On the biaxial strain in the (001) plane required for a prescribed effective hole mass of SiO2 (rutile)

This study seeks the biaxial strain in the (001) plane that brings the effective hole mass of SiO2 (rutile) to 1.343 mₑ, within 0.010 mₑ, by means of PBE+D3(BJ) calculations with Quantum ESPRESSO 7.5. The crystal structures were relaxed beforehand with PBE. Calculations could be carried out only at -3, -1.5, 0, +1.5 and +3 %.

A first calculation is made at 0 %, giving 1.280 mₑ.

Because the value is too low and one run alone does not reveal which way to proceed, a second calculation at −1.5 % is carried out. It returns 1.211 mₑ.

A linear estimate based on the last two runs places the target near +1.4 %. The closest available setting is +1.5 %, which yields 1.346 mₑ.

This value lies within the tolerance, and the search therefore ends after three runs.